## SiSn3O8 (C2/m): the biaxial strain in the (001) plane at which a target volume per atom is reached

For SiSn3O8 (C2/m), the biaxial strain in the (001) plane is to be found at which the volume per atom comes to 10.87 Å³, with a tolerance of 0.01 Å³. The runs are done with PET-OMAD-S in UPET. The runs are restricted to -1, -0.5, 0, +0.5 and +1 %.

First, 0 % is tried. This gives 10.97 Å³. It is known that stretching a crystal usually gives it more volume. With the current value too high, the search was therefore moved to −1 %, which gave 10.87 Å³. This result is accepted, as it falls within the tolerance of the target. The search required two runs.